Candidates: 8 crystals that contain zinc. Target cohesive energy: 2.9 eV/atom, within 0.1 eV/atom. Method: r2SCAN in VASP, one candidate at a time. The geometries are HSE06-relaxed. Each candidate's mean atomic mass is listed below. No calculation is needed for it.

| candidate | mean atomic mass (u) |
|---|---|
| ZnCN2 (R-3m) | 26.35 |
| ZnSiP2 (P-4m2) | 38.85 |
| MgZnO2 (P3m1) | 30.42 |
| ZnGeP2 (P-4m2) | 49.99 |
| ZnO (wurtzite) | 40.69 |
| ZnAlSbSe (R3m) | 73.27 |
| ZnInAsTe (R3m) | 95.68 |
| ZnInPTe (R3m) | 84.69 |

Among crystals that contain zinc, a higher mean atomic mass mostly goes with a lower cohesive energy. Earlier results show this. The choice of candidate follows it. The search starts with MgZnO2. The result is 4.5 eV/atom. The result exceeds the target. So the search moves to a higher mean atomic mass, picking ZnInPTe (84.69 u). The result is 2.8 eV/atom. This crystal meets the target of 2.9 eV/atom. The search stops.